Locating a crystal with a given change in volume per atom among bismuth-doped crystals

Using VASP with PBEsol, we calculate the change in volume per atom of 11 bismuth-doped crystals, one at a time, looking for a value of 1.50 % within 0.10 %. The following table gives the distance to the site's neighbours for each candidate, as found in earlier calculations.

| candidate | crystal structure | defect | mean distance to neighbours (Å) |
|---|---|---|---|
| SnGeSiC | P3m1 | Bi-doped, cell of 36 atoms | 2.457 |
| Ta2NbN3 | P-62m | Bi-doped, cell of 36 atoms | 2.351 |
| PtTeS | P3m1 | Bi-doped, cell of 27 atoms | 2.737 |
| WO3 | P-42_1m | Bi-doped, cell of 32 atoms | 2.040 |
| Mg2MoN2Cl | P-6m2 | Bi-doped, cell of 24 atoms | 2.425 |
| Cu4SeO | P-43m | Bi-doped, cell of 24 atoms | 2.555 |
| ZnTe | zinc blende | Bi-doped, cell of 32 atoms | 2.636 |
| MoSiSn | P3_212 | Bi-doped, cell of 27 atoms | 2.875 |
| Hf3N4 | Fd-3m | Bi-doped, cell of 28 atoms | 2.201 |
| MgCd2Te2Se | P3m1 | Bi-doped, cell of 24 atoms | 2.822 |
| Mg3Pb3SeS5 | P3m1 | Bi-doped, cell of 48 atoms | 2.903 |

To guide the choice, we rely on earlier results for bismuth-doped crystals: where the distance to the site's neighbours is larger, the change in volume per atom is mostly smaller.

1. First, Bi-doped ZnTe is calculated, giving a change in volume per atom of 0.29 %.
2. The value lies below the target, and the next choice is therefore Bi-doped Mg2MoN2Cl, with a smaller distance to the site's neighbours of 2.425 Å. Its result is 5.51 %.
3. A linear estimate from the last two results suggests a distance to the site's neighbours of about 2.587 Å. Among those left, Bi-doped Cu4SeO is nearest, with 2.555 Å. Its result is -0.16 %.
4. From a straight line through the two most recent results, we need a distance to the site's neighbours of about 2.517 Å. Bi-doped SnGeSiC, with 2.457 Å, is the closest of the remaining candidates and gives 1.45 %.

This crystal meets the requirement, so no further candidates need to be checked.